Finding the biaxial strain in the (001) plane that gives MgSiN2 (Pna2_1) the volume per atom we want

Which biaxial strain in the (001) plane gives MgSiN2 (Pna2_1) a volume per atom of 10.73 Å³, to within 0.02 Å³? We find out by calculating with PET-OMat-S in UPET. We can only run calculations at -0.8, 0, +0.8 and +1.6 %, so those are the settings we have to work with.

The first run, at 0 %, gives 10.85 Å³. Right now we are too high. Here the physics helps: stretching a crystal usually gives it more volume. That points us to -0.8 %, which gives 10.72 Å³. We are within the tolerance now, so we can stop. In total it takes two runs. If we interpolate between the runs, we hit exactly 10.73 Å³ at about -0.738 %.